Our target is a formation energy of -2.645 eV/atom, within 0.040 eV/atom, among 15 crystals that contain tantalum. The formation energy is calculated one crystal at a time with optB88-vdW in VASP. Here is the mean nearest-neighbour distance for each candidate, taken from earlier calculations.

```json
[
  {"candidate": "Ta3Pt (Pm-3n)", "mean nearest-neighbour distance (Å)": 2.6713},
  {"candidate": "TaInO4 (P2/c)", "mean nearest-neighbour distance (Å)": 1.9792},
  {"candidate": "Ta4CoP (P4/mcc)", "mean nearest-neighbour distance (Å)": 2.5484},
  {"candidate": "TaCuW2 (P4mm)", "mean nearest-neighbour distance (Å)": 2.7118},
  {"candidate": "TaMo (CsCl type)", "mean nearest-neighbour distance (Å)": 2.7959},
  {"candidate": "HfTa2NbCo6Ge2 (P3m1)", "mean nearest-neighbour distance (Å)": 2.5060},
  {"candidate": "TaP (WC type)", "mean nearest-neighbour distance (Å)": 2.5477},
  {"candidate": "Ta2AsP (Pc)", "mean nearest-neighbour distance (Å)": 2.5684},
  {"candidate": "TaAlRu2 (Heusler)", "mean nearest-neighbour distance (Å)": 2.6770},
  {"candidate": "TaRu3 (P6_3/mmc)", "mean nearest-neighbour distance (Å)": 2.7179},
  {"candidate": "Ta3Pd (Pm-3n)", "mean nearest-neighbour distance (Å)": 2.6704},
  {"candidate": "TaNbW2 (C2/m)", "mean nearest-neighbour distance (Å)": 2.8007},
  {"candidate": "Ta3Mo5 (Im-3m)", "mean nearest-neighbour distance (Å)": 2.7797},
  {"candidate": "TiTaW2 (Pmmm)", "mean nearest-neighbour distance (Å)": 2.7642},
  {"candidate": "TaNbC2 (R-3m)", "mean nearest-neighbour distance (Å)": 2.2406}
]
```

For crystals that contain tantalum, earlier results suggest a simple rule: a larger mean nearest-neighbour distance mostly means a higher formation energy. We follow it here. We begin with TaRu3, which gives -0.182 eV/atom. Too high, so we move to a smaller mean nearest-neighbour distance and try TaInO4 (1.9792 Å), which gives -2.634 eV/atom. Close enough to -2.645 eV/atom. This crystal is the one we were after.